To pin down the share of Zn replaced by Mg at which Zn5CdTe6 (Cm) had a formation energy of -0.53 eV/atom, within 0.03 eV/atom, a series of SevenNet-l3i5+D3(BJ) runs was made in SevenNet. Only a fixed set of settings was available for the simulations: 0, 20, 60, 80 and 100 %.

At 100 %, the starting point, the result was -0.73 eV/atom. The first run had used the setting at one end of the range, and its value came out too low. That left only settings on one side, so the next run used 60 %, which gave -0.59 eV/atom. The change was in the right direction but too small, so 20 % was tried next and gave -0.44 eV/atom. In the end the target of -0.53 eV/atom was bracketed but not met. The results for the neighbouring settings 20 % and 60 % both fell outside the tolerance, with 60 % nearer at -0.59 eV/atom. Joining them with a straight line gave an estimate of about 44 % for the point where the target would be reached.